### The biaxial strain in the (11-20) plane at which Os4Si3Ge (R3) reaches a target strain normal to the plane

For Os4Si3Ge (R3), we search for the biaxial strain in the (11-20) plane at which the strain normal to the plane equals 2.686 % within 0.200 %. All runs use PBEsol in VASP. Runs are possible at -3, -1.5, +1.5 and +3 %, and at no other setting.

At −1.5 %, the first calculation yields 1.203 %. We know that a crystal that is stretched in a plane usually gets thinner across it. With the current value too low, this points to −3 %, which yields 2.556 %. That is close enough to the target 2.686 %, and the search ends. It takes two runs in total.